I wanted one of 10 crystals of four elements with a band gap of 1.6 eV, within 0.1 eV. The candidates were calculated one by one with PBE0 in VASP. Structural relaxation was done separately, with PBE, before any of these values were calculated.

These are the candidates, along with their mean atomic mass, which is already known:

```
candidate,structure,mean atomic mass (u)
NaSc3HgSb4,P-43m,93.94
AlGa2Cu3O6,C2/m,37.76
BaLiB3S6,Cc,33.55
CdHgTeSe,R3m,129.89
NbVAg2O6,R3,45.56
Zn4TeSe2S,P3m1,72.39
Ba2HfPbO6,Fm-3m,75.63
Mg2TaAlO6,P4/mmm,35.25
MgCdSn2O6,Cm,47.01
GaAgSeS,I2_12_12_1,72.16
```

For crystals of four elements, earlier results suggest that those with a higher mean atomic mass mostly have a smaller band gap. That helps narrow down which candidate to try.

I started with Mg2TaAlO6, which gives 3.9 eV.

That's above the target. Next is NaSc3HgSb4, whose mean atomic mass is higher at 93.94 u, and it gives 1.7 eV.

This one meets the target of 1.6 eV, so the search ends here after two runs.